# Search over strain along [11-20] under uniaxial stress for a target band gap of BeO (wurtzite)

Target: a band gap of 7.48 eV (within 0.01 eV) for BeO (wurtzite). The strain along [11-20] under uniaxial stress is varied and each setting is calculated with PBE in FLEUR. The geometries were relaxed with PBEsol prior to these calculations. Calculations are available only at 0, +1, +2 and +3 %.

The first run, at 0 %, gives 7.64 eV.

A value above the target at the end of the range leaves only one direction open. The run with +1 % comes next and gives 7.56 eV.

The last two results, joined by a straight line, point to about +2.0 %. At +2 %, the nearest setting, the result is 7.48 eV.

The result lies within the tolerance, and the search stops here.

The table that follows lists each run described above, in order.

```
strain (%)  band gap (eV)
0                    7.64
1                    7.56
2                    7.48
```